Which of 11 crystals of space group Pm has a Debye temperature of 592 K, within 20 K? We calculate the Debye temperature one candidate at a time with PET-OMat-S in UPET.

Earlier calculations provide the following volumes per atom for the candidates.

| candidate | volume per atom (Å³) |
|---|---|
| Y3Sc4GaN8 | 12.65 |
| AlGa2As3 | 23.73 |
| HfTa2WSi4 | 15.53 |
| ZrNbW2Si4 | 15.43 |
| Si7C | 17.48 |
| Ti3Co2Pt2Si | 14.29 |
| Cd3Pt3SnSb | 21.23 |
| Ni3RuSi2Ge2 | 13.31 |
| ScAl3Ga4N8 | 11.68 |
| Mg2Zn2Cd4Te5Se3 | 31.54 |
| Cd4Te2SeS | 32.04 |

We are guided by a trend from earlier results for crystals of space group Pm: a larger volume per atom mostly comes with a lower Debye temperature. We start with AlGa2As3, which gives 337 K. Since the value falls short, we try Ni3RuSi2Ge2, whose volume per atom is smaller at 13.31 Å³. It gives 441 K. The result is below the target. Next is ScAl3Ga4N8, with a smaller volume per atom of 11.68 Å³, giving 660 K. The last two results point, on a straight line, to a volume per atom of about 12.19 Å³. The nearest remaining crystal is Y3Sc4GaN8, with 12.65 Å³, giving 600 K. This crystal is the one we were looking for, and the search ends here after four runs.